The task is to identify which of 8 crystals of space group P-6m2 that contain nickel has a minimum optical phonon frequency of 103.8 cm⁻¹, within 2.0 cm⁻¹. The minimum optical phonon frequency is calculated for one candidate at a time with PBEsol in the unnamed code. Known values of the mean atomic mass for the candidates are as follows.

| candidate | mean atomic mass (u) |
|---|---|
| NiRu5 | 94 |
| Ni3Cu3Sn2 | 76 |
| TiNi6Si4 | 47 |
| In2Ni3Ag | 86 |
| In2Ni3Pd | 85 |
| Ni2AsP | 56 |
| Sr2NiCuAs2 | 75 |
| CrNi3 | 57 |

Within crystals of space group P-6m2 that contain nickel, earlier results show a lower minimum optical phonon frequency for most of those with a higher mean atomic mass. This serves as a guide in choosing among the candidates.

Starting with TiNi6Si4, the calculation yields a minimum optical phonon frequency of 118.8 cm⁻¹.

To lower the result, the next crystal has a higher mean atomic mass: Ni2AsP, at 56 u. Its calculation gives 109.8 cm⁻¹.

A straight line through the last two results puts the target at a mean atomic mass of about 62 u. Of the remaining candidates, CrNi3 comes nearest (57 u), and it gives 102.6 cm⁻¹.

This is the crystal that was sought, and the search ends.